Isotropic strain and the band gap of Si (diamond)

For Si (diamond), the question is which isotropic strain gives a band gap of 0.91 eV within 0.01 eV. Each run is an r2SCAN calculation in the unnamed code. Calculations are available only at 0, +0.5, +1, +1.5, +2, +2.5 and +3 %.

The search begins at 0 % with a result of 0.78 eV. A value below the target at the end of the range leaves only one direction open. The run with +0.5 % comes next and gives 0.80 eV.

A linear estimate through the last two points gives about +3.25 %, so the next run is at +3 %. It yields 0.91 eV. This satisfies the tolerance. No more settings are tried.

The runs described above appear in the following table in order of execution.

```
strain (%),band gap (eV)
0,0.78
0.5,0.80
3,0.91
```